The search concerned NaF (rock salt): at which share of Na replaced by K would its lattice parameter a be 4.632 Å, within 0.030 Å? It was carried out with PBEsol in VASP. Calculations could be performed at 0, 25, 50, 75 and 100 %, and at these settings alone.

At 25 %, the first calculation yielded 4.874 Å. The value was too high. Since one run alone did not indicate the direction, a second one followed at 50 %, giving 5.052 Å. Going the other way, to 0 %, gave 4.628 Å, since the last step had led away from the target. Since the value was within the tolerance, the search concluded, having required three runs in all.